For Cs2LiYCl6 (Fm-3m), the pressure is varied until the mean nearest-neighbour distance lies within 0.010 Å of 2.658 Å. The mean nearest-neighbour distance at each setting is calculated with PBE in Quantum ESPRESSO. Runs are available only at 0, 1.5, 3 and 6 GPa.

The first run, at 0 GPa, gives 2.869 Å. The result so far is too high. Since pressure usually brings the atoms closer together, the next run uses 3 GPa, which gives 2.737 Å.

From the last two runs, a straight line places the target at roughly 4.8 GPa, so the nearest available setting, 6 GPa, is run next and gives 2.654 Å. This meets the target of 2.658 Å within the allowed deviation. No further runs are needed.